### Na3AsS4 (P-42_1c): setting the volume per atom by biaxial strain in the (100) plane

At which biaxial strain in the (100) plane does Na3AsS4 (P-42_1c) reach a volume per atom of 22.698 Å³, to within 0.080 Å³? This is settled by MACE-MPA-0 calculations run in MACE. We can run at -2.4, -1.2, 0, +1.2 and +2.4 %, with nothing in between.

At +1.2 %, the first calculation returns 23.075 Å³. Current result is too high, and stretching a crystal usually gives it more volume. That points to -1.2 %, which comes out at 22.261 Å³.

Drawing a straight line through the two latest results puts the target at about +0.1 %, so 0 % is used as the nearest available setting. Result: 22.657 Å³. Done after three runs: 0 % gives 22.657 Å³, close enough to 22.698 Å³.